Crystal selection by density among crystals of three elements

The question is which of 13 crystals of three elements has a density equal to 6.658 g/cm³ to within 0.300 g/cm³. Candidates are calculated one after another with PBEsol, using VASP 6.6.1. Known values of mean atomic mass for all candidates:

| candidate | mean atomic mass (u) |
|---|---|
| Nb2SiS (P6_3/mmc) | 61 |
| BiSb3Te6 (Cm) | 134 |
| Mo2AsP3 (Cm) | 60 |
| MgAl2C2 (P-3m1) | 20 |
| Cs2NiO2 (I4/mmm) | 71 |
| MgZn2O3 (C2) | 34 |
| Fe4CoNi (Pm) | 57 |
| Na2Si2Se5 (Cmcm) | 55 |
| BaCO3 (C2/m) | 39 |
| Hf2AlN (P6_3/mmc) | 99 |
| Ge3PbO8 (C2/m) | 46 |
| Ta5MoC6 (C2/m) | 89 |
| TaPdGe (P4/nmm) | 120 |

Earlier results for crystals of three elements show that those with a higher mean atomic mass mostly have a higher density. This guides the choice of candidates.

The search begins with TaPdGe, which gives 12.065 g/cm³. Above target. Selecting a lower mean atomic mass: Nb2SiS, mean atomic mass 61 u, result 6.463 g/cm³. This crystal meets the criterion, which concludes the search.